From a pool of 13 crystals of space group C222 that contain oxygen, one candidate at a time is calculated with SevenNet-0 in SevenNet 0.13.0, with the goal of finding a formation energy of -2.350 eV/atom to within 0.050 eV/atom. Previously computed values of the mean nearest-neighbour distance are collected for all candidates in the following table.

```
candidate   mean nearest-neighbour distance (Å)
ZrHfTi2O8                                  2.00
HfNb3O8                                    2.03
Zr2HfNbO8                                  2.07
Si4GeSnO12                                 1.65
Zr2HfTiO8                                  2.03
TiC2O6                                     1.43
HfSi2O6                                    1.66
TiGe2O6                                    1.76
Ti2GeO6                                    1.78
TiSi2O6                                    1.65
Hf2GeO6                                    1.84
ZrSi2O6                                    1.67
ZrTi3O8                                    1.96
```

Previous results for crystals of space group C222 that contain oxygen reveal an inverse correlation: those with a larger mean nearest-neighbour distance mostly exhibit a lower formation energy. This informs the order of evaluation. Hf2GeO6 is calculated first and gives -2.772 eV/atom. With the value too low, a smaller mean nearest-neighbour distance is sought, and ZrSi2O6 (1.67 Å) is selected. It returns -2.933 eV/atom. For ZrSi2O6, the value departed from the target rather than approaching it, which shows that the mean nearest-neighbour distance is not the sole factor. Further candidates are considered. Since the result lies below the target, the next candidate should have a smaller mean nearest-neighbour distance. The choice is TiC2O6 (1.43 Å), giving -1.579 eV/atom. Since the result lies above the target, the next candidate should have a larger mean nearest-neighbour distance. The choice is Si4GeSnO12 (1.65 Å), giving -2.368 eV/atom. The result agrees with -2.350 eV/atom within the tolerance, so this crystal is the one sought.